### Biaxial strain in the (0001) plane as a handle on the band gap of ZnS (wurtzite)

I looked for the biaxial strain in the (0001) plane that brings the band gap of ZnS (wurtzite) to 2.095 eV, within 0.004 eV, using PBE in Quantum ESPRESSO 7.5. Runs are limited to -1, 0, +1 and +2 %, and no other settings are available.

At +2 %, the first calculation comes out at 1.962 eV. Since the first run used an extreme setting and its value was too low, the search can only move one way from there. The next run, with +1 %, gave 2.057 eV. That was a step in the right direction but too small. At 0 %, further on, the result is 2.084 eV. Right direction, not enough distance. Going further to −1 % gives 2.095 eV. This one is inside the tolerance, which ends the search.